Here, PBEsol calculations in the unnamed plane-wave code locate the strain along [001] under uniaxial stress that gives YC2 (I4/mmm) a c-axis product of resistivity and mean free path of 7.91 ×10⁻¹⁶ Ω m² to within 0.02 ×10⁻¹⁶ Ω m². Only the settings -3, -2, -1 and 0 % are available for this search.

The search begins at −1 %, which yields 8.03 ×10⁻¹⁶ Ω m². That exceeds the target. To learn which way to go, a second run at 0 % follows and returns 8.15 ×10⁻¹⁶ Ω m². A linear estimate from the last two runs puts the target near −2.0 %. The run at −2 %, the closest setting available, gives 7.91 ×10⁻¹⁶ Ω m². This result is close enough to 7.91 ×10⁻¹⁶ Ω m², and the search ends after three runs.